Runs with r2SCAN+rVV10 in the unnamed code are used to find a crystal with a work function of 5.3 eV, within 0.1 eV. There are 11 films with (110) faces to choose from, and they are calculated one at a time.

The mean nearest-neighbour distance of each candidate is known from earlier calculations. The table lists these values.

```
candidate	crystal structure	film	mean nearest-neighbour distance (Å)
HfTiSi2Ge2(110)	F222	4.3 Å	2.566
ScAl2GaP4(110)	P4/mmm	12.9 Å	2.492
BeNi(110)	CsCl type	9.1 Å	2.215
Hf2TiC3(110)	I4/mmm	9.1 Å	2.197
PbSe(110)	rock salt	6.6 Å	2.999
MgSc(110)	CsCl type	10.1 Å	3.097
Ta3WMo2(110)	P4/mmm	9.0 Å	2.727
YPtSb(110)	half-Heusler	11.5 Å	2.763
HfO2(110)	P4_2/mnm	3.5 Å	2.041
Nb8In(110)	I4/mmm	6.9 Å	2.785
Cu(110)	fcc	5.0 Å	2.449
```

Within films with (110) faces, the work function is mostly smaller where the mean nearest-neighbour distance is larger. This rule from earlier results directs the search. The first candidate is HfTiSi2Ge2(110). Its work function comes out as 4.2 eV. The target is higher than this. A smaller mean nearest-neighbour distance is needed. HfO2(110), with 2.041 Å, yields 6.0 eV. By a straight line through the last two points, the target lies near a mean nearest-neighbour distance of 2.245 Å. Of the candidates left, BeNi(110) is closest, with 2.215 Å. It yields 5.3 eV. This value is close enough to the target. No further crystal is checked.